Which strain along [100] under uniaxial stress gives Li6Hf2O7 (C2/c) the wanted mean nearest-neighbour distance

We search for the strain along [100] under uniaxial stress that brings the mean nearest-neighbour distance of Li6Hf2O7 (C2/c) to 1.9936 Å, with a tolerance of 0.0008 Å. Each run uses PBE in VASP 6.6.1. Only the settings -2.4, -1.2, 0, +1.2 and +2.4 % are available for runs.

At 0 %, the first calculation yields 2.0072 Å. It is known that stretching a crystal usually moves its atoms apart. The value so far is too high, so the next run uses −2.4 %, with a result of 1.9936 Å. The value is close enough to the target, so the search ends after two runs.